## Which of the crystals of space group Pm has the wanted minimum direct gap?

Among 9 crystals of space group Pm, we look for one with a minimum direct gap of 3.9 eV, within 0.1 eV. The minimum direct gap is calculated with PBE0 using VASP, for one candidate after another. These calculations start from structures that had been relaxed with PBE, not with the method used for the values themselves.

The table below gives the known mean atomic mass of each candidate.

| candidate | mean atomic mass (u) |
|---|---|
| Y3Sc4InN8 | 42.09 |
| RbNaH2O2 | 23.75 |
| AlGaB2N4 | 21.79 |
| Al2InBN4 | 29.45 |
| Y3Sc4GaN8 | 39.27 |
| Ga2B2Sb2AsP | 63.81 |
| Zn3PbTeSe2S | 90.12 |
| Y3Sc4AlN8 | 36.60 |
| AlGaSbP | 62.36 |

The choice is guided by earlier results for crystals of space group Pm. In these, a higher mean atomic mass mostly comes with a smaller minimum direct gap. Our first choice is Y3Sc4AlN8, and its minimum direct gap turns out to be 2.0 eV. As the value falls short of the target, a crystal with a lower mean atomic mass is chosen next. This is AlGaB2N4, at 21.79 u, and the result is 6.2 eV. A linear estimate from the two most recent results suggests a mean atomic mass of roughly 29.90 u. The closest candidate left is Al2InBN4, at 29.45 u, which yields 3.9 eV. Since the result lies within the tolerance of the target, this is the crystal we were searching for.